We sought the biaxial strain in the (110) plane at which the in-plane stress of Zn2SeS (P-4m2) reaches 1.88 GPa, within 0.20 GPa, using Stillinger-Weber calculations in LAMMPS 22 Jul 2025. Within this study, runs can be made at -1.5, -0.75, +0.75 and +1.5 % and at no other setting.

The first run, at -1.5 %, gives -1.92 GPa. At this stage the result was too low. It is known that more stretching needs more tensile stress, so +0.75 % was chosen next, giving 0.90 GPa. A straight line through the last two runs reaches the target at about +1.53 %. The nearest available setting, +1.5 %, gives 1.77 GPa. The result agrees with the target of 1.88 GPa within the tolerance, so the search stopped here.